**Finding the biaxial strain in the (10-10) plane that gives YSc2N3 (P-3m1) a chosen strain normal to the plane**

This search looks for the biaxial strain in the (10-10) plane that gives YSc2N3 (P-3m1) a strain normal to the plane of 0.5 %, to within 0.1 %. Each run is a PBEsol calculation in VASP. The possible settings are -2, -1, +1 and +2 %. Values between them were not calculated.

The first run, at -2 %, gives 1.1 %. The result so far was too high. Since a crystal that is stretched in a plane usually gets thinner across it, the next run used -1 %. It gave 0.5 %. The value is within the tolerance of the target, so the search stopped.